### Searching films with (001) faces for a target ionisation energy

One candidate at a time, PBE0@PBE calculations in GPAW 26.7.0 give the ionisation energy of 11 films with (001) faces, with the aim of reaching 6.95 eV within 0.10 eV. Before these calculations, the structures were relaxed with PBE. Earlier calculations give the following band gap for each of the candidates.

| candidate | crystal structure | film | band gap (eV) |
|---|---|---|---|
| Ta3N5(001) | Cmcm | 5.2 Å | 2.52 |
| KNaTe(001) | Pnma | 9.4 Å | 3.17 |
| NbInO4(001) | P2/c | 5.2 Å | 5.16 |
| ZrSnO4(001) | I4_1/amd | 3.4 Å | 2.33 |
| SrMgS2(001) | – | 12 Å, Mg at the surface | 3.33 |
| SrMoO4(001) | I4_1/a | 6.1 Å | 6.39 |
| TaNO(001) | P2_1/c | 10.3 Å | 3.81 |
| HfSnO4(001) | P2_1/c | 5.4 Å | 4.79 |
| BiS2(001) | C2/m | 22.0 Å | 2.47 |
| KIO4(001) | I4_1/a | 9.7 Å | 5.38 |
| SiGe6(001) | C2/m | 9.2 Å, H-capped | 2.01 |

Since earlier results for films with (001) faces show a larger band gap mostly going with a higher ionisation energy, the band gap is used to guide the choice.

1. The first result is that of HfSnO4(001): 8.57 eV.
2. The result is too high. Turning to a smaller band gap, the next candidate is SrMgS2(001) (3.33 eV), which gives 7.01 eV.

With this, the search has found the crystal it was looking for after two runs.